Candidates: 11 films that contain lanthanum. Target: an electron affinity of 1.562 eV, within 0.070 eV. Method PBE, code CP2K, one candidate per run.

Earlier calculations give the mean nearest-neighbour distance of each candidate:

| candidate | crystal structure | film | mean nearest-neighbour distance (Å) |
|---|---|---|---|
| LaAgO2(11-20) | R-3m | 5.8 Å | 2.1236 |
| NaLaO2(001) | I4_1/amd | 11.4 Å | 2.4050 |
| LaLu2YO6(11-20) | – | 8 Å, Y at the surface | 2.1675 |
| LaLu2ScO6(11-20) | – | 8 Å, Sc at the surface | 2.0992 |
| La2O3(0001) | P-3m1 | 12.1 Å | 2.4475 |
| LaTi2TaO8(100) | I-4m2 | 7.1 Å | 1.8713 |
| LaLu2AlO6(11-20) | – | 8 Å, Al at the surface | 1.9600 |
| LaTaO4(100) | I-4m2 | 8.0 Å | 1.9959 |
| LaCl3(0001) | P6_3/m | 8.7 Å | 2.8227 |
| LaLuO3(11-20) | – | 8 Å, La at the surface | 2.1943 |
| LaCuO2(11-20) | R-3m | 9.5 Å | 1.9581 |

For films that contain lanthanum, previous results link a larger mean nearest-neighbour distance to a smaller electron affinity in most cases, which informs the next choice.

Run 1 is LaTi2TaO8(100). Its electron affinity is 3.679 eV. To bring the value down, La2O3(0001) is taken next, with a larger mean nearest-neighbour distance of 2.4475 Å. It gives 1.523 eV. La2O3(0001) gives 1.523 eV, which meets the target of 1.562 eV. The search took two runs.